The biaxial strain in the (10-10) plane at which NbMo3N4 (P-6m2) reaches a chosen volume per atom

Using r2SCAN in VASP 6.6.1, we calculate the volume per atom of NbMo3N4 (P-6m2) at several values of the biaxial strain in the (10-10) plane until it reaches 10.459 Å³, within 0.030 Å³. Here the available settings are -2, -1, 0, +1 and +2 %, and results exist for no others.

Starting at +1 %, the result is 10.369 Å³. As the value we have is too low, we use the fact that stretching a crystal usually gives it more volume to decide where to go next. This points to +2 %, for which the calculation gives 10.511 Å³. The target of 10.459 Å³ lies between the results for +1 % and +2 %, which are neighbouring settings, yet neither result is within the tolerance. The closer of the two is +2 %, with 10.511 Å³, and a straight line between the two results reaches the target at about +1.6 %.